### Search over pressure for a given volume per atom of TaNbC2 (P-6)

The aim of this series of runs is to find the pressure at which the volume per atom of TaNbC2 (P-6) reaches 12.226 Å³, within 0.020 Å³. Each run is a PET-MAD-S 1.6 calculation in UPET 0.3.1. The settings available for runs are 0, 2, 4 and 8 GPa, and each run uses exactly one of them.

Starting at 8 GPa, the value obtained is 11.868 Å³. The value so far was too low, and since pressure lowers the volume per atom, the search moved to 4 GPa, which gave 12.037 Å³. A linear estimate from the last two runs places the target near -0.5 GPa, so the next run is made at the nearest available setting, 0 GPa. It yields 12.217 Å³. As this lies within the tolerance of the target, the search ended at this point.